**Tuning the volume per atom of AlAs (zinc blende) by strain along [111] under uniaxial stress**

At what strain along [111] under uniaxial stress would the volume per atom of AlAs (zinc blende) reach 21.696 Å³, within 0.020 Å³? Calculations with GFN1-xTB in tblite 0.8.0 were used to find out. Only a fixed set of settings was available for the simulations: -1.5, -0.75, 0, +0.75 and +1.5 %.

Starting at +0.75 %, the calculation returned 21.778 Å³.

The value so far was too high. Since stretching a crystal usually gives it more volume, the next run used 0 %, which gave 21.707 Å³.

That settled it. The result lay within the tolerance, and two runs had been enough.